The search asks which of 9 crystals that contain germanium has a volume per atom of 21.2 Å³, within 0.4 Å³. The volume per atom is calculated with revTPSS in VASP 6.6.1, one candidate at a time. Before any calculation of the target property, the mean atomic mass of every candidate was already available, as listed below.

```
candidate   structure  mean atomic mass (u)
Hf2SiGeO8       I-4m2                 48.81
ZrGe2SnO6         R3m                 45.12
CaGe2          I4/mmm                 61.78
Sc2HfGeO7          Cm                 41.18
SiGe               Cm                 50.36
GeSn3C4         P-43m                 59.60
SiGe3O8          P2/m                 31.16
Ti3VSi4Ge4       Imm2                 49.78
Ge5Pb           I-4m2                 95.06
```

The choice of candidates followed a trend seen in earlier results for crystals that contain germanium, where a higher mean atomic mass mostly comes with a larger volume per atom.

A first calculation, for Sc2HfGeO7, returns 13.8 Å³.

The value falls short, so CaGe2 is calculated next, as its mean atomic mass of 61.78 u is higher. This gives 21.6 Å³.

This crystal is the one that was looked for, and the search stopped here.